### Finding a prescribed density within crystals that contain hafnium

Among 13 crystals that contain hafnium, we seek one with a density of 6.76 g/cm³ (within 0.20 g/cm³). Candidates are calculated singly, with MACE-MPA-0 in MACE 0.3.16, until one meets this. The candidates, with their known mean atomic mass, are listed in the following table.

```
candidate    structure  mean atomic mass (u)
Hf3WMo2C3N3       P31m                    82
SrHfO3          P4/mbm                    63
Hf2SiC            Pmmn                    99
HfW          CsCl type                   181
ZrHfTiS6          P3m1                    57
Sr2HfSnO6         Pmna                    57
Hf5NbC4          P-3m1                   103
ZrHf3O8           Amm2                    63
Hf2AlNi2        P4/mbm                   100
BaSrHfTiO6    P4_2/mmc                    55
Hf3SiO8           Pmm2                    58
ZrHfN2           P-6m2                    74
Hf3CoRu2As3       Amm2                   113
```

Since earlier results for crystals that contain hafnium show the density mostly to be higher when the mean atomic mass is higher, the candidates are chosen with this in mind. The first candidate is SrHfO3, whose density comes out as 7.47 g/cm³. That is too high, so the next candidate is a crystal with a lower mean atomic mass: BaSrHfTiO6, whose mean atomic mass is 55 u. It gives 6.68 g/cm³. Since this agrees with 6.76 g/cm³, the crystal sought has been found, after two runs.